This section locates, by PBE calculations in GPAW, the pressure for which the band gap of Ga2O3 (R-3c) equals 2.56 eV within 0.03 eV. Calculations are available only at 0, 1.5, 3 and 6 GPa.

A first run at 0 GPa returns 2.31 eV. At the extreme setting the first result was too low, which leaves settings on one side only. The next run, at 1.5 GPa, gave 2.39 eV. A straight line through the last two runs reaches the target at about 4.7 GPa. The nearest available setting, 6 GPa, gives 2.61 eV. The target falls between the values at 1.5 GPa and 6 GPa. A run at the intermediate setting 3 GPa gives 2.46 eV. The target of 2.56 eV lies between the results for 3 GPa and 6 GPa, which are neighbouring settings, but neither is within the tolerance. The closer one is 6 GPa, with 2.61 eV. Linear interpolation between the two reaches the target at about 5.0 GPa.